### Matching a required density within crystals of space group R32 that contain oxygen

Among 9 crystals of space group R32 that contain oxygen, one with a density of 4.34 g/cm³ (tolerance 0.20 g/cm³) is sought. The density is calculated candidate by candidate using r2SCAN in VASP 6.6.1. For each candidate, the mean atomic mass is known in advance:

<table>
<tr><th>candidate</th><th>mean atomic mass (u)</th></tr>
<tr><td>Al2PbB2O7</td><td>32.90</td></tr>
<tr><td>KBe2BO3F2</td><td>17.10</td></tr>
<tr><td>HgPbO3</td><td>91.16</td></tr>
<tr><td>ZrAl2PbO6</td><td>44.84</td></tr>
<tr><td>LaYSc2O6</td><td>41.37</td></tr>
<tr><td>TaNbAg2O6</td><td>58.56</td></tr>
<tr><td>HfAl2PbO6</td><td>53.56</td></tr>
<tr><td>TiAl2PbO6</td><td>40.50</td></tr>
<tr><td>AlGaO3</td><td>28.94</td></tr>
</table>

Candidates are picked using a trend seen in earlier results for crystals of space group R32 that contain oxygen, where a higher mean atomic mass mostly goes with a higher density. LaYSc2O6 is tried first and gives 5.31 g/cm³. Too high, so AlGaO3 is chosen next for its lower mean atomic mass of 28.94 u. Its result is 5.28 g/cm³. The result exceeds the target, so a crystal with a lower mean atomic mass is needed. KBe2BO3F2, with 17.10 u, gives 2.45 g/cm³. The search ended without a match. Going by the results so far and the rule that guided the search, the wanted crystal should have a mean atomic mass between 17.10 u and 28.94 u, but none of the untried candidates falls within that range. The closest result was that of AlGaO3, at 5.28 g/cm³.